### Matching a required band gap within crystals that contain gallium

I am looking for a crystal among 11 crystals that contain gallium whose band gap is 1.402 eV, give or take 0.080 eV. Each candidate is calculated separately with MS2 in GPAW. The geometries come from an earlier relaxation with PBEsol.

The table below gives the known mean atomic mass of each candidate.

| candidate | mean atomic mass (u) |
|---|---|
| NaLiGa2Te4 (I-42m) | 84.97 |
| NbGa3 (I4/mmm) | 75.52 |
| Al2GaP3 (Imm2) | 36.10 |
| Ga6Sb5As (P3m1) | 91.84 |
| GaSb (zinc blende) | 95.74 |
| Ga2CoO4 (spinel) | 37.48 |
| Ga3InTl2P6 (P-4m2) | 76.55 |
| Al3GaInAs2P3 (Pm) | 50.83 |
| Li3AlGa2S3O3 (P1) | 27.62 |
| GaIn2P3 (I-4m2) | 65.38 |
| Ga3InAs4 (P-4m2) | 77.96 |

Earlier results for crystals that contain gallium show that those with a higher mean atomic mass mostly have a smaller band gap. This relation guides the choice among the candidates. The first candidate is NaLiGa2Te4, with a band gap of 0.869 eV. That is too low, so the next candidate should have a lower mean atomic mass. I chose GaIn2P3, whose mean atomic mass is 65.38 u. It gives 1.300 eV. Below the target, so next comes Al3GaInAs2P3, whose mean atomic mass is lower at 50.83 u. It gives 1.381 eV. This is the crystal I was looking for, so the search ends here.